For SiGeN2O (P2_1), the biaxial strain in the (100) plane is varied until the minimum direct gap reaches 3.99 eV within 0.04 eV, with each run calculated by PBE in Quantum ESPRESSO. The choice is limited to -3, -1.5, 0, +1.5 and +3 %, because runs were possible only at these settings.

A first run at 0 % results in 3.66 eV. The value is too low. Since a single run does not show the direction, a second run follows at -1.5 %, giving 3.85 eV. A straight line through the last two runs reaches the target at about -2.6 %. The nearest available setting is -3 %, which gives 3.99 eV. The result lies close enough to 3.99 eV to count as a match, and the search stopped here.